## Finding the biaxial strain in the (001) plane that gives Mg2TeSe (I-42d) a target minimum direct gap

The aim is to find the biaxial strain in the (001) plane at which Mg2TeSe (I-42d) has a minimum direct gap of 4.32 eV (tolerance 0.01 eV). Calculations were run with PBE0-1/3+SOC in the unnamed code. The crystal structures had been relaxed beforehand with r2SCAN, not with the method used for these calculations. The available settings are limited to -2.4, -1.2, 0, +1.2 and +2.4 %.

The first run, at 0 %, gives 4.20 eV. This is too low, and a single run does not show which direction to take, so a second run is made at +2.4 %. It gives 4.08 eV. On a straight-line estimate the target falls at about -2.4 %, so the next run is at the nearest setting, -2.4 %. It gives 4.32 eV. This meets the target within the tolerance, and the search finished after three runs.